# Finding the biaxial strain in the (001) plane that gives GeSn2C (P-4m2) a desired mean nearest-neighbour distance

For GeSn2C (P-4m2), we searched for the biaxial strain in the (001) plane that brings the mean nearest-neighbour distance to 2.3293 Å, allowing a deviation of 0.0020 Å, using PBEsol as implemented in Quantum ESPRESSO 7.5. Runs are available at -2, -1, 0, +1 and +2 % and at no other settings.

A first run at 0 % returns 2.3493 Å. The value so far is too high. Since stretching a crystal usually moves its atoms apart, the next run moved to −1 %, which gave 2.3399 Å. The linear estimate based on the last two runs is about −2.1 %. Running at −2 %, the nearest setting on offer, gives 2.3306 Å. This meets the target of 2.3293 Å within the tolerance, which concludes the search.